I now ask what biaxial strain in the (110) plane brings the minimum direct gap of AgGaS2 (I-42d) to 0.96 eV, allowing a tolerance of 0.01 eV. To find out, I carried out a series of optB88-vdW calculations in VASP. The geometries come from an earlier relaxation with HSE06. The available data are limited to the settings -3, -1.5, 0, +1.5 and +3 %.

At 0 %, the starting point, the result is 1.00 eV.
This is too high. Since one run does not tell me in which direction to move, I made a second run at +3 %, which gives 0.91 eV.
On a linear estimate from the last two runs, the target lies at about +1.3 %. The next run was therefore at +1.5 %, which is as close as the settings allow, and it gives 0.95 eV.
This lies within the tolerance of the target, so I end the search here, after three runs.